Choosing the strain along [0001] under uniaxial stress that gives SrSnO3 (R-3) a wanted density

At which strain along [0001] under uniaxial stress does the density of SrSnO3 (R-3) come to 5.76 g/cm³, within 0.01 g/cm³? This is answered with calculations in LAMMPS 22 Jul 2025, using rigid-ion Morse. The available settings are limited to -3, -2, -1 and 0 %.

At 0 %, the first run gives 5.69 g/cm³. At this point the value is too low. The relevant fact is that stretching a crystal usually lowers its density. This points to -1 % as the next setting. The run gives 5.72 g/cm³. Drawing a straight line through the last two results gives about -2.3 % for the target. The nearest setting available is -2 %. It yields 5.75 g/cm³. This is within the tolerance of the target. The search stops here.